The question here is at which biaxial strain in the (001) plane the mean nearest-neighbour distance of BaSe (rock salt) reaches 3.300 Å, within 0.001 Å. We answer it with rev-vdW-DF2 calculations in CP2K. The available settings are limited to 0, +0.8, +1.6 and +2.4 %.

Our first try is at 0 %, which gives 3.315 Å.

The value from the first run, made at one end of the range of settings, is too high. The remaining candidates all lie on one side of it. Taking +1.6 % next, we get 3.301 Å. This lies within the tolerance around the target of 3.300 Å, and the search stops after two runs.